Which pressure brings the mean nearest-neighbour distance of Lu4Ti3O12 (R-3) to 1.9701 Å, give or take 0.0020 Å? The answer comes from r2SCAN calculations in VASP. Results are available for 0, 4, 8 and 16 GPa, and nowhere in between.

The search opens with a run at 0 GPa, which gives 1.9941 Å.

So far the result is too high, and pressure usually brings the atoms closer together. This points to 8 GPa as the next setting. It gives 1.9704 Å. This is within the tolerance, so the search ends here.